At which strain along [1-100] under uniaxial stress does the minimum optical phonon frequency of MgZnO2 (R-3m) reach 156.8 cm⁻¹, within 0.6 cm⁻¹? We answer this with PBEsol calculations in VASP 6.6.1. The accessible settings are restricted to -2.4, -1.6, -0.8 and 0 %.

At -2.4 %, the result is 152.2 cm⁻¹. The first run, at an extreme setting, gave a value too low, so only settings on one side remain. -0.8 % is next and gives 161.1 cm⁻¹.

A linear estimate from the last two runs points to about -1.57 %. We run the nearest setting, -1.6 %, and obtain 156.7 cm⁻¹. This is within tolerance of the target, and no further runs are needed.